We want to find the share of P replaced by As at which ZnSiP2 (I-42d) has a shear modulus of 53 GPa, give or take 1 GPa. The runs use PBEsol in GPAW 26.7.0. The choice is limited to 0, 25, 50, 75 and 100 %. Runs at other settings are not possible.

The search begins at 0 %, with a result of 55 GPa. Because the first run already sat at the end of the range and came out too high, every remaining setting lies on one side of it. We therefore continued with 25 % and obtained 52 GPa.

The result lies within the tolerance, which completes the search after two runs. Interpolation between the runs puts exactly 53 GPa at roughly 16.7 %.